# Thickness of a film with (111) faces required for a specified net spin moment per atom in Fe (bcc)

Target: a net spin moment per atom of 2.299 μB for Fe (bcc), tolerance 0.020 μB. Variable: thickness of a film with (111) faces. Calculations: PBEsol in GPAW 26.7.0 with local orbitals. Runs are available only at the following settings: 4.8, 7.2, 9.7 and 12.1 Å.

The first run, at 9.7 Å, gives 2.239 μB. The value is too low, and the direction of change is not yet known. A second run at 4.8 Å gives 2.543 μB.

Between 4.8 Å and 9.7 Å the result crosses the target. The run at 7.2 Å gives 2.294 μB. The target of 2.299 μB is met within tolerance, and the search stops here.